## Finding the strain along [111] under uniaxial stress that gives ZnS (zinc blende) a target uniaxial stress

The question here is at which strain along [111] under uniaxial stress the uniaxial stress of ZnS (zinc blende) reaches -1.25 GPa, within 0.10 GPa, and we answer it with AM05 calculations in SIESTA. The settings open to us are -1, -0.5, +0.5 and +1 %, and no runs are possible in between.

A first run at +0.5 % comes out at 0.55 GPa. Our current value is too high. Physics points the way here: more stretching needs more tensile stress. Following that, we moved to -0.5 % and obtained -0.62 GPa.

Fitting a straight line through the two most recent results gives about -1.04 %, and the nearest setting, -1 %, yields -1.25 GPa. With that, the result sits within the tolerance of the target, and the search closes after three runs.